Finding the pressure that gives CsBiF4 (R-3m) the wanted lattice parameter c

Task: find the pressure at which the lattice parameter c of CsBiF4 (R-3m) reaches 22.920 Å, within 0.040 Å. We answer this with r2SCAN calculations in VASP. Pick the setting from this list: 0, 1.5, 3 and 6 GPa. Other values cannot be run.

Run 1 is at 0 GPa. We get 23.398 Å.

So far the result is too high. We use a known fact here: pressure usually shortens the lattice parameters. This points to 3 GPa, which gives 22.917 Å.

This lies within the tolerance. The search took two runs.

Between the runs, interpolation gives exactly 22.920 Å at about 2.98 GPa.